### Search among crystals that contain gallium for a given band gap

Sought among 11 crystals that contain gallium: a band gap of 0.455 eV, within 0.100 eV. Candidates are calculated one at a time with SCAN in GPAW 26.7.0. Crystal structures relaxed with PBE before these calculations. Already known mean atomic mass per candidate:

| candidate | structure | mean atomic mass (u) |
|---|---|---|
| Ga8SbP7 | Cm | 56.0 |
| GaAs | zinc blende | 72.3 |
| AlGaSbAs | I2_12_12_1 | 73.3 |
| LaGa3B4O12 | R32 | 29.2 |
| Ga3As2P | I-4m2 | 65.0 |
| Al2GaN3 | P3m1 | 27.6 |
| Ga2O3 | C2/m | 37.5 |
| Sc2GaPt | Heusler | 88.7 |
| GaSb | zinc blende | 95.7 |
| GaP | zinc blende | 50.3 |
| GaInAs2 | Cm | 83.6 |

Previous results for crystals that contain gallium mostly pair a higher mean atomic mass with a smaller band gap, and candidates are chosen accordingly.

Starting with Sc2GaPt: band gap 0.000 eV. Since the target is undershot, the next candidate is GaInAs2, whose mean atomic mass is lower at 83.6 u, and it returns 0.000 eV. Since the result falls short, the next pick has a lower mean atomic mass: GaAs at 72.3 u, yielding 0.447 eV. Match found after three runs: this crystal meets 0.455 eV within tolerance.